## Finding the share of In replaced by Ga that gives InP (zinc blende) a target density

The task is to find the share of In replaced by Ga that gives InP (zinc blende) a density of 4.608 g/cm³, to within 0.030 g/cm³. The runs use SCAN in VASP 6.6.1. Calculations are available only at the following settings: 0, 25, 50, 75 and 100 %.

A first calculation at 100 % yields 4.110 g/cm³. Starting at an extreme setting gave a value below the target. The remaining candidates therefore all lie on one side, and 50 % is tried next. The result is 4.505 g/cm³. The last step went the right way but not far enough, so 0 % comes next. It gives 4.762 g/cm³. The linear estimate from the last two runs is about 30 %. We take 25 %, the nearest setting available, and obtain 4.614 g/cm³. The result is close enough to the target of 4.608 g/cm³, and the search stops here.